# Dependence of the lattice parameter a of SrSi2 (I4_1/amd) on share of Sr replaced by La

For SrSi2 (I4_1/amd), the share of Sr replaced by La yielding a lattice parameter a of 4.333 Å to within 0.006 Å is sought. LDA calculations with VASP are used for this purpose. The search was confined to the discrete settings 0, 25, 50, 75 and 100 %.

An initial run at 50 % yields 4.316 Å. This falls short of the target, and with only one run available the direction of change is unknown. A run at 75 % gives 4.282 Å. Since the previous step increased the deviation, a run on the opposite side, at 25 %, is performed and gives 4.347 Å. No setting meets the tolerance. The neighbouring settings 25 % and 50 % give results either side of the target of 4.333 Å, but neither lies close enough. The nearer is 25 %, with 4.347 Å, and a straight line between the two results reaches 4.333 Å at about 36 %.

A complete list of the runs, in order of execution, is provided in the following table.

| share replaced (%) | a (Å) |
|---|---|
| 50 | 4.316 |
| 75 | 4.282 |
| 25 | 4.347 |